Target: an ionisation energy of 5.056 eV, within 0.100 eV, for one of 10 films that contain gallium. Calculations are done one at a time with PBEsol in the unnamed plane-wave code. Listed here: mean nearest-neighbour distance for every candidate, taken from earlier calculations.

| candidate | crystal structure | film | mean nearest-neighbour distance (Å) |
|---|---|---|---|
| YSc4GaN6(110) | – | 9 Å, Ga at the surface | 2.1566 |
| GaAlN2(100) | P-4m2 | 4.7 Å | 1.8478 |
| GaInSbN(11-20) | R3m | 7.7 Å | 2.1381 |
| GaAgBrN(11-20) | R3m | 8.3 Å | 2.0816 |
| Al3GaO6(11-20) | R-3 | 7.3 Å | 1.7844 |
| Al3Ga2SbAs4(11-20) | R3m | 4.1 Å | 2.4200 |
| GaCl2(001) | Pnna | 9.5 Å | 2.3024 |
| AlGa2In3P6(100) | C2 | 6.0 Å | 2.3859 |
| Al2Ga2SiO8(001) | C2/m | 7.5 Å | 1.7947 |
| AlGaInSb3(100) | Imm2 | 11.1 Å | 2.6793 |

For films that contain gallium, earlier results link a larger mean nearest-neighbour distance with a lower ionisation energy in most cases. Candidates are picked with this in mind. The first calculation, for GaCl2(001), gives 6.953 eV. To bring the value down, Al3Ga2SbAs4(11-20) is chosen (mean nearest-neighbour distance 2.4200 Å, larger). Result: 5.372 eV. The result is above target. Next comes AlGaInSb3(100), whose mean nearest-neighbour distance is larger at 2.6793 Å, and it gives 4.590 eV. Stopping here. Between 2.4200 Å and 2.6793 Å is where the mean nearest-neighbour distance of the wanted crystal should be, judging by the results and the search rule, yet every remaining candidate falls outside that range. Al3Ga2SbAs4(11-20) came closest, with 5.372 eV. The target was 5.056 eV.